**Picking a crystal from crystals that contain tantalum by its maximum zone-centre phonon frequency without LO shift**

Using MACE-MPA-0 in MACE, we calculate the maximum zone-centre phonon frequency without LO shift of 9 crystals that contain tantalum one by one until a value of 196.39 cm⁻¹, within 20.00 cm⁻¹, turns up.

We start from the mean nearest-neighbour distance of each candidate, known from earlier calculations:

| candidate | structure | mean nearest-neighbour distance (Å) |
|---|---|---|
| LuScTa2O8 | I-4 | 1.9562 |
| HfTaSi2 | Pmmn | 2.6292 |
| Mg2ScTaO6 | Pmm2 | 1.9293 |
| ZrTaZnPd | P4mm | 2.8073 |
| TaNbSe5 | Pm | 2.4924 |
| TiTaV2O8 | Pm | 1.9280 |
| TiTaCu2 | Heusler | 2.6667 |
| TaW2N3 | P-62m | 2.1827 |
| Ta2NbSi3Ge3 | C2 | 2.6416 |

The choice is guided by earlier results for crystals that contain tantalum, where a larger mean nearest-neighbour distance mostly went along with a lower maximum zone-centre phonon frequency without LO shift. First up is Ta2NbSi3Ge3, which gives 330.04 cm⁻¹. That result is too high, so a crystal with a larger mean nearest-neighbour distance comes next: ZrTaZnPd, whose mean nearest-neighbour distance is 2.8073 Å. It gives 168.04 cm⁻¹. Because the result is too low, TiTaCu2 is calculated next. Its mean nearest-neighbour distance of 2.6667 Å is smaller, and it yields 202.78 cm⁻¹. The result is close enough to 196.39 cm⁻¹, so we have found the crystal we were after.